**Screening crystals of space group C2/m by effective electron mass**

Among 11 crystals of space group C2/m, we look for an effective electron mass of 0.38 mₑ within 0.02 mₑ, computing each candidate with PBEsol in VASP 6.6.1. The following table gives the minimum direct gap of the candidates, as obtained in earlier calculations.

| candidate | minimum direct gap (eV) |
|---|---|
| Sb3Se4Br | 0.7 |
| Mg2SiGeO6 | 3.6 |
| Zr3SiO8 | 2.5 |
| NaLiAl2O4 | 5.5 |
| TaPb2BiO6 | 2.1 |
| ZrSi2GeO8 | 3.0 |
| Mg4ZrSiO8 | 3.2 |
| NaLi2Bi3S6 | 1.4 |
| Mg2CdHg3O6 | 1.6 |
| Ca2TaBiO6 | 2.4 |
| Y3Ga2N5 | 1.7 |

Among crystals of space group C2/m, a larger minimum direct gap mostly goes with a larger effective electron mass, according to earlier results. We use this to pick the next candidate.

The first candidate is TaPb2BiO6, and its effective electron mass comes out as 0.43 mₑ. The result lies above the target. We move to a smaller minimum direct gap and choose Y3Ga2N5 (1.7 eV), which yields 0.39 mₑ. The result lies within the tolerance. We take this crystal as the answer and end the search.